The question here is which biaxial strain in the (111) plane gives BeO (zinc blende) a band gap of 9.268 eV, within 0.010 eV. It is answered by a series of PBE0@PBE calculations in GPAW 26.7.0. Structural relaxation was done separately, with PBE, before the properties were calculated. Calculations are available only at the settings -1.6, -0.8, 0, +0.8 and +1.6 %.

The search begins at −1.6 %, where the result is 9.373 eV.
First run: extreme setting, value too high. Only the settings on one side remain, so 0 % comes next. Result: 9.356 eV.
Since the previous step was in the right direction but too short, the search goes further, to +0.8 %, where the result is 9.290 eV.
The last run came closer but fell short, so the setting is moved further, to +1.6 %. This gives 9.229 eV.
Although the target of 9.268 eV lies between the results for +0.8 % and +1.6 %, which are adjacent settings, neither result is within the tolerance. Of the two, +0.8 % comes closest, giving 9.290 eV. Interpolating linearly between them, the target would be reached at about +1.09 %.

The following table summarizes every run in the order in which it was performed.

| strain (%) | band gap (eV) |
|---|---|
| −1.6 | 9.373 |
| 0 | 9.356 |
| 0.8 | 9.290 |
| 1.6 | 9.229 |